The task is to find which of 10 crystals of four elements has an effective electron mass of 0.23 mₑ, within 0.02 mₑ. We calculate the effective electron mass one candidate at a time with PBE+D3 in SIESTA 5.4.2.

For each candidate, the band gap is known from earlier calculations and appears in the following table.

| candidate | structure | band gap (eV) |
|---|---|---|
| K2SnPbBr6 | P4/mmm | 0.876 |
| MgHgTeSe | R3m | 0.524 |
| BeGeAsP | I2_12_12_1 | 0.754 |
| Si2SnS3O3 | P1 | 1.695 |
| SiGe2SnO8 | P2 | 1.571 |
| ZnCd5Se4S2 | P3m1 | 0.847 |
| Na6AsPS8 | P-4 | 1.431 |
| K4ZnAsP | R3m | 0.889 |
| CaCdC2O6 | R-3 | 3.526 |
| MgZnAl4O8 | F-43m | 4.427 |

Earlier results for crystals of four elements show that a larger band gap mostly goes with a larger effective electron mass. This guides the choice of the next candidate.

We start with CaCdC2O6, which gives 0.84 mₑ. That is too high, so the next candidate has a smaller band gap: MgHgTeSe, at 0.524 eV. It gives 0.07 mₑ. A straight line through the last two results puts the target at a band gap of about 1.148 eV. The closest remaining candidate is K4ZnAsP, at 0.889 eV, and it gives 0.24 mₑ. This crystal satisfies the target of 0.23 mₑ within the tolerance, and the search closes after three runs.